**Finding the pressure that sets the mean nearest-neighbour distance of SiS2 (I-42d)**

This search finds the pressure for which the mean nearest-neighbour distance of SiS2 (I-42d) equals 2.1243 Å within 0.0010 Å. Calculations: rSCAN, GPAW 26.7.0. Calculations exist for 0, 1.5, 3 and 6 GPa and for no other settings.

Starting at 0 GPa yields 2.1379 Å.

So far the result is too high. We know that pressure usually brings the atoms closer together. This points to 3 GPa, which gives 2.1245 Å. This is within the tolerance, so the search ends.